**Choice of the pressure for a wanted mean nearest-neighbour distance in SiC (R3m)**

For SiC (R3m), a mean nearest-neighbour distance of 1.8936 Å is wanted, within 0.0009 Å. The pressure that gives it is found from SevenNet-l3i5 calculations in SevenNet. Runs are possible only at 0, 1.5, 3 and 6 GPa.

The starting point is 3 GPa. There, 1.8861 Å is found. The present value is too low. The side to search is set by a known relation: pressure usually brings the atoms closer together. Accordingly 0 GPa is used. It yields 1.8952 Å. The target is bracketed by 0 GPa and 3 GPa. A setting in between, 1.5 GPa, is taken. It gives 1.8906 Å. No setting meets the tolerance. The target of 1.8936 Å lies between the results of 0 GPa and 1.5 GPa, which are neighbours among the available settings. Neither result is close enough. The nearest is obtained with 0 GPa, at 1.8952 Å. A straight line between the two results reaches the target at about 0.5 GPa.